# The transverse speed of sound across crystals of the CsCl type and a match to the target

My goal was to find, among 14 crystals of the CsCl type, one whose transverse speed of sound comes to 4.39 km/s within 0.06 km/s. I ran PET-OMAD-S calculations in UPET for one candidate at a time.

I already had the mean atomic mass for all of them:

```
candidate,mean atomic mass (u)
TiNb,70
SrTl,146
MgAu,111
VW,117
TiBe,28
ScRu,73
YMg,57
TaV,116
BePd,58
VMo,73
HfBe,94
VCr,51
BaHg,169
AlPd,67
```

The choice was guided by earlier results on crystals of the CsCl type: those with a higher mean atomic mass mostly have a lower transverse speed of sound. I began with VW and found a transverse speed of sound of 2.11 km/s. Too low. Next I took TiBe, whose mean atomic mass is lower (28 u), and got 4.38 km/s. That makes this the crystal I was after, matching 4.39 km/s closely enough.